At which share of Co replaced by Cu does the lattice parameter a of TaNbCo6 (P4/mmm) reach 3.7345 Å, within 0.0050 Å? Calculations with PET-OMat-S in UPET answer the question. Calculations are available only at 0, 4.17, 8.33 and 16.67 %.

The calculation at 8.33 %, the first in the series, gives 3.6844 Å. As the value falls short of the target and the direction is not yet known, the next run is at 4.17 %. It gives 3.6606 Å. The last two runs, joined by a straight line, point to about 17.1 %. The nearest setting on offer is 16.67 %. It gives 3.7367 Å. Since the value is now within the tolerance, no further runs are needed. The search took three runs in all.